For Y2O3 (P-3m1), the biaxial strain in the (0001) plane is varied until the density is within 0.006 g/cm³ of 5.553 g/cm³. All runs use PBEsol in SIESTA. Calculations are available only at 0, +0.8, +1.6 and +2.4 %.

The search starts at 0 %, which gives 5.634 g/cm³. Value so far: too high. Physically, stretching a crystal usually lowers its density. The search therefore moves to +1.6 %, with the result 5.556 g/cm³. The result matches 5.553 g/cm³ within the tolerance. The search ends after two runs.